# Finding a crystal with a given estimated Vickers hardness among crystals that contain tin

The task is to pick, from 9 crystals that contain tin, one with an estimated Vickers hardness of 14.3 GPa, allowing 0.4 GPa either way. The estimated Vickers hardness of each candidate is calculated with r2SCAN in GPAW, one at a time.

Earlier calculations already give the formation energy of each candidate, as listed in the following table.

```
candidate           formation energy (eV/atom)
SnC (P6_3mc)                              0.68
GeSn (P3m1)                               0.09
GeSn (Pmma)                               0.07
SiSn (zinc blende)                        0.14
SnC (zinc blende)                         0.69
GeSn (wurtzite)                           0.04
Si2GeSn (P-4m2)                           0.12
Si5Sn (P3m1)                              0.11
SiSn (wurtzite)                           0.15
```

Our choice was guided by earlier results for crystals that contain tin, which show that those with a higher formation energy mostly also have a higher estimated Vickers hardness.

The calculation for GeSn (Pmma), the first candidate, gives 5.1 GPa.

That lies below the target, so we move to SnC (zinc blende), which has a higher formation energy of 0.69 eV/atom. The calculation gives 14.2 GPa.

With this result the crystal meets the requirement, and the search stops.